Selection of a crystal with a given band gap from a set of crystals that contain caesium

A band gap of 6.832 eV, within 0.200 eV, is sought among 12 crystals that contain caesium. For this purpose, the candidates are calculated individually with CP2K 2026.2 at the PBE+D3(BJ) level.

Earlier calculations provide the volume per atom of every candidate, as summarised in the table below.

| candidate | volume per atom (Å³) |
|---|---|
| CsMgF3 (cubic perovskite) | 15.1 |
| Cs2Pb2Br3Cl3 (Fmmm) | 39.0 |
| Cs2CdHgBr6 (Fm-3m) | 34.9 |
| CsRbCl2 (P4/mmm) | 33.4 |
| Cs3KF4 (Pm-3m) | 26.4 |
| Cs3LiGe4 (Pnma) | 34.9 |
| CsPbF3 (cubic perovskite) | 23.5 |
| Cs2CdPbBr6 (Fm-3m) | 37.9 |
| Cs3GaCl6 (Fm-3m) | 35.2 |
| CsPbIF2 (Pmmm) | 31.4 |
| CsK3F4 (Pm-3m) | 22.0 |
| Cs2NaAlCl6 (Fm-3m) | 27.4 |

Earlier results for crystals that contain caesium show that those with a larger volume per atom mostly have a smaller band gap. This was used to guide the choice of candidates.

1. Starting with CsRbCl2, a value of 4.899 eV is obtained.
2. With the result below the target, Cs2NaAlCl6 is selected next for its smaller volume per atom of 27.4 Å³. This yields 3.942 eV.
3. The result for Cs2NaAlCl6 departs from the target despite the rule of thumb. Since the volume per atom is evidently not all that matters, the search is continued with the remaining candidates. Since the value is too low, the search moves to a smaller volume per atom. For CsMgF3, with 15.1 Å³, 6.824 eV is obtained.

This crystal is thus the one sought, and no further candidates were calculated. In total, three runs were made.